Which of the 9 crystals of space group Amm2 that contain bromine has an effective hole mass of 0.205 mₑ? A result within 0.040 mₑ is accepted, and the effective hole mass is obtained for each candidate separately from PBEsol calculations in VASP 6.6.1. Earlier calculations provide the band gap for every candidate, as given in the following table.

\begin{tabular}{lr}
\hline
candidate & band gap (eV) \\
\hline
Cs2PdBr3Cl & 1.472 \\
CsKPb2Br6 & 1.875 \\
Cs2BaSnBr5Cl & 1.871 \\
CsAg2IBrCl & 2.146 \\
In2BrCl & 0.650 \\
Cs2CdSnBr5Cl & 0.466 \\
KSnI2Br & 0.387 \\
Cs2SnPbBr5Cl & 0.790 \\
CsPbBr3 & 1.639 \\
\hline
\end{tabular}

For crystals of space group Amm2 that contain bromine, earlier results indicate that the effective hole mass is mostly larger where the band gap is larger. This trend is used in choosing the next candidate.

CsKPb2Br6 is calculated first. The result is 0.262 mₑ.

A value above the target calls for a crystal with a smaller band gap. The choice falls on Cs2BaSnBr5Cl (1.871 eV), which yields 0.337 mₑ.

The result for Cs2BaSnBr5Cl has moved away from the target, contrary to the rule of thumb, so the band gap is evidently not all that matters. The search is nevertheless continued. Since the result exceeds the target, the next candidate should have a smaller band gap. CsPbBr3 is chosen (1.639 eV), and 0.206 mₑ is obtained.

Since the target of 0.205 mₑ is met within the tolerance, this crystal is taken as the answer.